Calculations with LDA in Quantum ESPRESSO are used to search 10 crystals of two elements. The target is a formation energy of -0.79 eV/atom, with a tolerance of 0.05 eV/atom. One candidate is calculated at a time.

The mean nearest-neighbour distance of each candidate is known from earlier calculations. The values are listed below.

| candidate | mean nearest-neighbour distance (Å) |
|---|---|
| HfSe2 (CdI2 type) | 2.64 |
| Nb2S5 (I4/mmm) | 2.30 |
| MgS (zinc blende) | 2.42 |
| CdSb (Pbca) | 2.77 |
| FePb (P6/mmm) | 2.67 |
| GaN (zinc blende) | 1.93 |
| WP (WC type) | 2.43 |
| AlRu (CsCl type) | 2.56 |
| CdTe2 (Pa-3) | 2.82 |
| MgZn (CsCl type) | 2.77 |

Earlier results for crystals of two elements show a pattern. Those with a larger mean nearest-neighbour distance mostly have a higher formation energy. This guides the choice of candidates. We begin with WP. The result is -0.51 eV/atom. The value is too high. A smaller mean nearest-neighbour distance is called for, so Nb2S5 comes next (2.30 Å). The result is -0.56 eV/atom. Too high. We move to a smaller mean nearest-neighbour distance and select GaN, with 1.93 Å. There the value is -0.78 eV/atom. The search is complete after three runs. This is the crystal sought.